## Finding a wanted bulk modulus among crystals of four elements

I sought, among 9 crystals of four elements, a crystal with a bulk modulus of 58.1 GPa within 7.0 GPa. The bulk modulus was computed with SevenNet-0 in SevenNet, one candidate at a time.

I begin with the volume per atom of the candidates, known from earlier calculations and given in the table below.

| candidate | structure | volume per atom (Å³) |
|---|---|---|
| Y4Ti3NiO12 | P-1 | 11.66 |
| BaNaTa2O6 | P4/mmm | 13.42 |
| AlB2AsP2 | I-4m2 | 15.07 |
| ZrNb2Mn8Al | P3m1 | 13.32 |
| Sr3CaIn2Pd4 | P1 | 25.70 |
| YScAl2N4 | Fmmm | 11.01 |
| HfSi2GeO8 | P-1 | 9.52 |
| Rb2SrSnBr6 | P2_1/c | 39.37 |
| Ta2Nb3C2N3 | Amm2 | 11.34 |

For crystals of four elements, previous results indicate that the bulk modulus is mostly lower when the volume per atom is larger. This tells me which candidate to take next.

1. For Ta2Nb3C2N3, the first candidate, I obtain 286.1 GPa.
2. Too high. The next choice is therefore Rb2SrSnBr6, with a larger volume per atom of 39.37 Å³. Its result is 15.0 GPa.
3. As the value is too low, I went on to AlB2AsP2, whose volume per atom of 15.07 Å³ is smaller. The calculation gives 106.1 GPa.
4. From the last two results, a linear estimate gives a volume per atom of about 27.87 Å³ for the target. The candidate left with the closest volume per atom is Sr3CaIn2Pd4 (25.70 Å³), and it gives 48.0 GPa.

In all, I made four runs in this search. On the evidence of those runs and of the rule by which candidates were chosen, the crystal I was seeking should have a volume per atom between 15.07 Å³ and 25.70 Å³, but no candidate left untried lies in that interval. The closest value among my results was 48.0 GPa, obtained for Sr3CaIn2Pd4.